Screening crystals of space group R3m by minimum optical phonon frequency

We look for a minimum optical phonon frequency of 118.2 cm⁻¹, within 3.0 cm⁻¹, among 10 crystals of space group R3m. One crystal is calculated at a time. The method is PBEsol, and the program is Quantum ESPRESSO 7.5.

For reference, the table gives the mean nearest-neighbour distance of all candidates. The numbers are from earlier calculations.

| candidate | mean nearest-neighbour distance (Å) |
|---|---|
| Al3B2As3P2 | 2.19 |
| BaHfN2 | 2.13 |
| TlNO3 | 1.59 |
| Cd2SeS | 2.55 |
| ScGaN2 | 1.99 |
| ScInN2 | 2.10 |
| ScAlN2 | 1.95 |
| InAsO3 | 1.87 |
| ZnGeN2 | 1.87 |
| AlBP2 | 2.08 |

Earlier results for crystals of space group R3m show a trend. Those with a larger mean nearest-neighbour distance mostly have a lower minimum optical phonon frequency. This trend guides the choice of candidates.

The first crystal tried is Al3B2As3P2, with a minimum optical phonon frequency of 54.8 cm⁻¹. The value is too low. The next crystal, InAsO3, has a smaller mean nearest-neighbour distance of 1.87 Å. The result is 117.9 cm⁻¹. This crystal is the one that was searched for.